Using PET-OMat-S in UPET, the Young's modulus is calculated for candidates from 10 crystals of space group P-6m2 in turn until one lies within 10.0 GPa of 457.1 GPa.

Earlier calculations provide the mean nearest-neighbour distance of all candidates. They are collected in the table below.

| candidate | mean nearest-neighbour distance (Å) |
|---|---|
| MgSnN2 | 2.159 |
| ZrCo6Si2Ge4 | 2.419 |
| NiRh5 | 2.644 |
| Ag4Pt3Ir | 2.785 |
| CoAg2Sn2 | 2.684 |
| Ta4AlGeC2 | 2.341 |
| TiTa2Nb2N5 | 2.220 |
| Sr2AgAuSb2 | 3.013 |
| Zr3W2N5 | 2.222 |
| ScTiInC | 2.426 |

The candidates are crystals of space group P-6m2. For such crystals of space group P-6m2, earlier results link a larger mean nearest-neighbour distance with a lower Young's modulus in most cases. The choice relies on this link. The first candidate is Ag4Pt3Ir, with a Young's modulus of 153.9 GPa. Below target. Next is TiTa2Nb2N5, chosen for its smaller mean nearest-neighbour distance (2.220 Å), with the result 505.5 GPa. Fitting a straight line to the last two points gives a target mean nearest-neighbour distance near 2.298 Å. Ta4AlGeC2, with 2.341 Å, is the nearest candidate left and gives 273.4 GPa. Joining the two most recent results by a straight line indicates a mean nearest-neighbour distance of about 2.245 Å. Among those left, Zr3W2N5 (2.222 Å) lies nearest and gives 420.3 GPa. Result of the search: no match. To meet the target of 457.1 GPa, the wanted crystal should have a mean nearest-neighbour distance between 2.220 Å and 2.222 Å, judging from the computed values and the rule used to choose candidates. No untried candidate lies in this range. The best result was 420.3 GPa, for Zr3W2N5.